Using VASP 6.6.1 with PBE, we determine the biaxial strain in the (001) plane at which the density of PtO2 (Pnnm) comes to 11.02 g/cm³, allowing a tolerance of 0.04 g/cm³. Runs are limited to -2.4, -1.2, 0, +1.2 and +2.4 %, and no intermediate settings are available.

We begin at 0 %, which gives 11.35 g/cm³. So far the value is too high. It is known that stretching a crystal usually lowers its density. The search therefore moves to +2.4 %, which gives 11.00 g/cm³. This lies within the tolerance, and the search is complete after two runs in total.